We look for the pressure that brings the net spin moment per atom of KMnP (P4/nmm) to 0.429 μB, to within 0.007 μB, with PBE calculations run in VASP 6.6.1. You can run the calculation at 0, 2, 4 and 8 GPa, but at no other setting.

We start at 0 GPa and obtain 0.551 μB. Since the first run, at an extreme setting, came out too high, the search can only move in one direction. 2 GPa is next and yields 0.534 μB. The change helped but was not enough. At 4 GPa, further along, the result is 0.429 μB. The result is close enough to 0.429 μB, and the search ends here.